**On the biaxial strain in the (0001) plane required for a chosen mean nearest-neighbour distance in TiPt3Se2S6 (P3m1)**

For TiPt3Se2S6 (P3m1), we seek the biaxial strain in the (0001) plane that yields a mean nearest-neighbour distance of 2.436 Å to within 0.002 Å, by means of PBE+D3(BJ) calculations in VASP 6.6.1. The settings considered here are limited to -2.4, -1.2, 0, +1.2 and +2.4 %.

The search begins at 0 %, where the value is 2.428 Å. The result to date is too low. It is established that stretching a crystal usually moves its atoms apart, so the search continues with +2.4 %, for which a value of 2.447 Å is obtained. A linear estimate based on the last two runs places the target near +1.0 %. The closest setting available is +1.2 %, which yields 2.437 Å. The target is reproduced within the tolerance, and the search terminates at this point.

The table below collects every run reported here, in the sequence in which it was performed.

| strain (%) | mean nearest-neighbour distance (Å) |
|---|---|
| 0 | 2.428 |
| 2.4 | 2.447 |
| 1.2 | 2.437 |